Problem: for Al2GaN3 (Immm), which strain along [100] under uniaxial stress brings the minimum optical phonon frequency to 187.93 cm⁻¹ within 1.00 cm⁻¹? Each trial is a PBEsol calculation in VASP 6.6.1. We may compute the crystal at -0.8, 0, +0.8 and +1.6 % and at no other setting.

We begin at 0 % and obtain 191.99 cm⁻¹. Too high. A single run does not tell the direction, so we try -0.8 % as well and get 198.12 cm⁻¹. By a straight line through the last two runs, the target lies at about +0.53 %. Running +0.8 %, the closest available, yields 185.69 cm⁻¹. Neither 0 % nor +0.8 % is within the tolerance, although 187.93 cm⁻¹ lies between their results. Of the two, +0.8 % is closer, with 185.69 cm⁻¹. Straight-line interpolation puts the target at about +0.52 %.

The complete sequence of runs is given in the table that follows.

| strain (%) | min. optical phonon at Γ (cm⁻¹) |
|---|---|
| 0 | 191.99 |
| -0.8 | 198.12 |
| 0.8 | 185.69 |